Finding the biaxial strain in its plane at which WMoTe4 (single layer) has the electron affinity we want

The goal is an electron affinity of 3.95 eV for WMoTe4 (single layer), within 0.02 eV. We look for the biaxial strain in its plane that gives it. The runs use r2SCAN in the unnamed plane-wave code. There are runs at 0, +0.8, +1.6 and +2.4 %. Those are the only settings we can use.

At 0 %, the first run gives 3.84 eV. At the extreme setting used first, the computed value is too low. The remaining settings lie on a single side, and +1.6 % is taken next. It gives 4.05 eV.

Draw a straight line through the last two runs. It hits the target at about +0.84 %. The nearest setting we can use is +0.8 %, and it gives 3.95 eV. That result falls inside the tolerance. The search ends here, with three runs in total.